We want to find the share of Ru replaced by Os at which Ru4GeSn3 (R3) has a density of 14.7 g/cm³, to within 0.2 g/cm³. The calculations use MACE-MPA-0 in MACE. Only the settings 0, 25, 50, 75 and 100 % can actually be computed here.

At 25 %, the first result is 11.5 g/cm³.

This lies below the target. To see which way the value moves, we run at 0 % as well and get 10.4 g/cm³.

A straight line through the last two runs reaches the target at about 98 %. The nearest available setting is 100 %, and it gives 14.7 g/cm³.

This is within the tolerance, and no further runs are needed.